## Which pressure puts the Fermi velocity of K (bcc) where we want it

The question is at which pressure the Fermi velocity of K (bcc) reaches 8.00 ×10⁵ m/s, within 0.03 ×10⁵ m/s. I answered it with PBE calculations in GPAW 26.7.0. You can't pick an arbitrary value here. Runs are possible only at 0, 1, 2, 3 and 4 GPa.

A first calculation at 1 GPa comes out at 8.36 ×10⁵ m/s. Too high, but a single run doesn't show the trend. A second run at 0 GPa gives 8.37 ×10⁵ m/s. The change went the wrong way, so the next setting is 3 GPa, on the other side, giving 8.00 ×10⁵ m/s. The result is within the tolerance around the target, which ends the search after three runs.